Candidates from a set of 10 crystals of space group I4/mmm that contain palladium are calculated in turn, with r2SCAN in GPAW 26.7.0, until one has a formation energy within 0.020 eV/atom of −0.759 eV/atom. The volume per atom of each candidate is known from earlier calculations and is listed below.

```
candidate   volume per atom (Å³)
SrPd2Sb2                  23.824
Na2PdI2Br4                32.604
Li2PdH4                    9.425
SrPd2As2                  19.986
Ag2PdH4                   10.692
Cs2PdI2Br4                36.799
BaPd2As2                  21.520
CaPd2As2                  19.015
LaGa2Pd2                  19.737
K2PdH4                    18.150
```

Previous results for crystals of space group I4/mmm that contain palladium relate the two properties. Those with a larger volume per atom mostly have a lower formation energy, and this directs the choice. Starting with LaGa2Pd2, the result is −0.857 eV/atom. A value below the target calls for a smaller volume per atom. The choice is K2PdH4, whose volume per atom is 18.150 Å³, and its result is −0.364 eV/atom. Since the value is too high, the search moves to a larger volume per atom. CaPd2As2, with 19.015 Å³, gives −0.792 eV/atom. The search yields no result. By the rule of the search and the values obtained so far, the required volume per atom is between 18.150 Å³ and 19.015 Å³. The candidates not yet tried all fall outside this range. The closest value, −0.792 eV/atom, belongs to CaPd2As2.